At which biaxial strain in the (0001) plane does the volume per atom of Nb5P6 (P6_3/mcm) reach 16.11 Å³, within 0.03 Å³? We answer this with calculations using PBEsol in VASP. Only the settings -1.5, -0.75, 0, +0.75 and +1.5 % can be used for the runs, so we have to pick from this list.

For a start, we try 0 %, which gives 16.39 Å³. The current result is too high. We can use what we know, namely that stretching a crystal usually gives it more volume, to pick -1.5 % as the next setting. It gives 16.10 Å³. That is close enough to the target of 16.11 Å³, so the search stops here after two runs. Interpolating between the runs, the value would be exactly 16.11 Å³ at about -1.448 %.